In this example we search for a value of the shear strain between [010] and [001]. At that value, the effective electron mass of Sc2SiGeO7 (Cm) should be 2.382 mₑ, give or take 0.004 mₑ. We use PBE in VASP for every run. Only the following settings can be chosen for a run: 0, +1.5, +3 and +4.5 %.

Our starting point is 0 %. There the calculation gives 2.342 mₑ. A result that is too low at the outermost setting leaves only one direction open. The subsequent run therefore used +3 %, for which the value was 2.401 mₑ. Draw a straight line through the last two runs. It reaches the target at about +2.0 %. The nearest available setting is +1.5 %, which gives 2.381 mₑ. The result is close enough to the target of 2.382 mₑ. We can stop the search now.